Calculations with SevenNet-0, performed in SevenNet, are used to locate the strain along [010] under uniaxial stress at which LaCuS2 (P2_1/c) has a volume per atom of 20.754 Å³, within 0.020 Å³. Calculations are available only at the following settings: -2, -1, 0, +1 and +2 %.

Starting at 0 % gives a value of 20.806 Å³.

It is well established that stretching a crystal usually gives it more volume. As the current result was too high, the setting -2 % was the sensible next choice, and it returned 20.684 Å³.

A straight line through the last two runs reaches the target at about -0.9 %. The nearest available setting is -1 %, which gives 20.740 Å³.

With this result inside the tolerance, the search is complete after three runs.